## Screening crystals that contain sodium by density

Among 11 crystals that contain sodium, you look for a density of 4.23 g/cm³, with a tolerance of 0.20 g/cm³. The calculations run one by one in VASP with PBEsol.

The mean atomic mass is known for all candidates and appears in the following table.

```
candidate,mean atomic mass (u)
NaY (CsCl type),55.9
NaHg3 (Fm-3m),156.2
NaI (P1),74.9
NaF (P6_3/mmc),21.0
NaI (rock salt),74.9
NaH (Cmcm),12.0
Na2HfO3 (P-3m1),45.4
NaI (C2/m),74.9
Na3TeH (Pm-3m),39.5
NaScTe2 (P1),80.8
NaBi (P4/mmm),116.0
```

For crystals that contain sodium, previous calculations show that mean atomic mass and density mostly rise together. A higher mean atomic mass thus points to a higher density, and we choose accordingly.

You start with NaHg3, which gives 11.15 g/cm³.

Too high, so you choose Na2HfO3, whose mean atomic mass is lower at 45.4 u. The calculation gives 5.50 g/cm³.

A straight line through the last two results puts the target at a mean atomic mass of about 20.5 u. Of the candidates left, NaF comes nearest with 21.0 u, and it gives 2.32 g/cm³.

The last two points suggest, on a straight line, a mean atomic mass of roughly 35.7 u. Among the remaining crystals Na3TeH is closest, at 39.5 u. Its result is 3.15 g/cm³.

None of the untried candidates has a mean atomic mass between 39.5 u and 45.4 u, the range that the results and the search rule point to. The search therefore ends without a match after four runs. The closest value comes from Na3TeH: 3.15 g/cm³.